Searching among films with (100) faces for a given minimum direct gap

Which of the 13 films with (100) faces has a minimum direct gap of 2.22 eV, within 0.20 eV? We calculate the minimum direct gap of one candidate after another with r2SCAN in the unnamed plane-wave code.

Each candidate has already had its mean nearest-neighbour distance calculated, and these earlier results are summarised below.

| candidate | crystal structure | film | mean nearest-neighbour distance (Å) |
|---|---|---|---|
| AlCu2BS4(100) | I-4 | 7.6 Å | 2.022 |
| KNa2AsO4(100) | I-42m | 5.7 Å | 1.933 |
| CeCo2Si2(100) | I4/mmm | 3.9 Å | 2.176 |
| Li3SbO4(100) | I4/mmm | 6.2 Å | 1.976 |
| SrCaTi2O6(100) | I-42m | 8.2 Å | 1.984 |
| ScTaO4(100) | Cmmm | 6.7 Å | 1.887 |
| SrCaSb(100) | I4/mmm | 4.8 Å | 3.213 |
| ZrTiO4(100) | Pmn2_1 | 5.8 Å | 1.842 |
| AgSbS(100) | Pnma | 6.2 Å | 2.440 |
| Ba2MgAs2(100) | Cmc2_1 | 6.8 Å | 2.848 |
| Li2MgZrO4(100) | I-4m2 | 8.4 Å | 2.042 |
| MgTaNbO6(100) | P-42_1m | 7.1 Å | 1.907 |
| Ag2HgSiTe4(100) | I-42m | 6.3 Å | 2.571 |

Among films with (100) faces, a larger mean nearest-neighbour distance has mostly gone together with a smaller minimum direct gap in earlier results. This trend, which we apply only within films with (100) faces, guides our choice.

We start with KNa2AsO4(100) and obtain a minimum direct gap of 4.00 eV. Since the result is above the target, we turn to a crystal with a larger mean nearest-neighbour distance, namely AgSbS(100) (2.440 Å). It gives 1.08 eV. The linear estimate from the last two results is a mean nearest-neighbour distance of roughly 2.242 Å. Among those left, CeCo2Si2(100), at 2.176 Å, is nearest, and its calculation gives 0.49 eV. Contrary to the rule of thumb, CeCo2Si2(100) takes us further from the target. The mean nearest-neighbour distance evidently does not decide everything, and we go on from here. Since the result is below the target, we turn to a crystal with a smaller mean nearest-neighbour distance, namely Li3SbO4(100) (1.976 Å). It gives 2.15 eV. We have therefore found the crystal in question and can stop here.